Screening crystals that contain oxygen for a chosen elastic constant C12

Goal: among 8 crystals that contain oxygen, find one whose elastic constant C12 is 249.2 GPa within 3.0 GPa. Calculations use rigid-ion Morse in LAMMPS, one crystal at a time. Earlier calculations give the mean nearest-neighbour distance of each candidate. They are listed below.

```
candidate,structure,mean nearest-neighbour distance (Å)
CaGeO3,cubic perovskite,2.0284
BaSrZr2O6,I-42m,2.2376
GeSn3O8,R-3,1.9657
Ba2Zr2Ge3O12,R-3,1.9590
MnSnO3,R32,2.0633
MnSnO3,R3c,2.0511
SnO2,fluorite,2.1962
ZrSiGeSnO8,I-4,1.7627
```

We use a trend from earlier results for crystals that contain oxygen: where the mean nearest-neighbour distance is larger, the elastic constant C12 is mostly lower.

For Ba2Zr2Ge3O12, the first candidate, the elastic constant C12 is 147.1 GPa. This is too low, so we pick a crystal with a smaller mean nearest-neighbour distance: ZrSiGeSnO8, at 1.7627 Å. It gives 247.7 GPa. That is the crystal we were after. The search ends.